### Finding the pressure that gives Al4C3 (R-3m) a chosen volume per atom

This search asks which pressure gives Al4C3 (R-3m) a volume per atom of 11.30 Å³, with a tolerance of 0.06 Å³. The answer comes from a series of calculations with PBE in Quantum ESPRESSO. Only 0, 5, 10, 15 and 20 GPa are available as settings for the runs, and any answer must be chosen from among them.

A first run at 0 GPa gives us 11.67 Å³.

With a value that is too high, we can use what physics tells us to pick the next setting. In this case pressure lowers the volume per atom, which points toward 5 GPa, and that setting gives 11.33 Å³. This is close enough to 11.30 Å³ to count as a match, so no further runs are needed. In total we made two runs.